# Progress on adjusting biaxial strain in the (100) plane to bring the strain normal to the plane of Ba3Ti2SnO9 (P4/mmm) to a target value

Using PBE in the unnamed plane-wave code, we search for the biaxial strain in the (100) plane that brings the strain normal to the plane of Ba3Ti2SnO9 (P4/mmm) to -0.71 %, accepting any result within 0.07 %. Only the settings -1, -0.5, +0.5 and +1 % are available for runs.

The search begins at -0.5 %, with a result of 0.36 %. Our current value was too high. Physics helps here: a crystal that is stretched in a plane usually gets thinner across it. That fixes the side of the next setting, +0.5 %, and the run there gave -0.34 %. A straight line through the last two runs reaches the target at about +1.03 %. The nearest setting available is +1 %, and it gives -0.68 %. This lies close enough to the target value of -0.71 %, so no further runs are needed.